Here the question is which of 9 crystals of space group R32 that contain oxygen reaches a minimum direct gap of 6.632 eV, within 0.070 eV. We answer it by calculating one candidate after another with r2SCAN+rVV10 in VASP 6.6.1. A prior relaxation with PBE supplies the crystal structures for these calculations. The table below lists the mean atomic mass of each candidate, which is already known.

```
candidate  mean atomic mass (u)
BaSc2TiO6                  37.1
GeO2                       34.9
MgHfAl2O6                  35.3
BaSc2HfO6                  50.2
SrHfAl2O6                  41.6
CO2                        14.7
CaHfAl2O6                  36.9
BaHfAl2O6                  46.6
CeIn2PbO6                  67.3
```

The search draws on a trend among crystals of space group R32 that contain oxygen: in earlier results, those with a higher mean atomic mass mostly show a smaller minimum direct gap. First in line is MgHfAl2O6, with a calculated minimum direct gap of 4.263 eV. The value lies below the target, and CO2, with a lower mean atomic mass of 14.7 u, comes next. The calculation yields 6.603 eV. This crystal fits the target of 6.632 eV, and the search concludes after two runs in total.